The task is to find the strain along the line at right angles to a shortest lattice vector under uniaxial stress at which Bi2I3Br3 (single layer) has a band gap of 3.421 eV. A deviation of 0.006 eV is allowed. Each run uses HSE06@PBE in GPAW 26.7.0. The structures used here come from an earlier relaxation with PBE. The runs are limited to 0, +1.2, +2.4 and +4.8 %.

We begin with 0 %. This gives 3.451 eV. The first run sits at one end of the available settings. Its value is too high. Settings on one side remain to be tried. Next comes +2.4 %, with a result of 3.399 eV. A straight line through the last two runs reaches the target at about +1.4 %. The nearest available setting is +1.2 %. It gives 3.425 eV. The value lies within the tolerance. We stop after three runs.

Here are all of these runs in one table. The first row is the earliest run.

| strain (%) | band gap (eV) |
|---|---|
| 0 | 3.451 |
| 2.4 | 3.399 |
| 1.2 | 3.425 |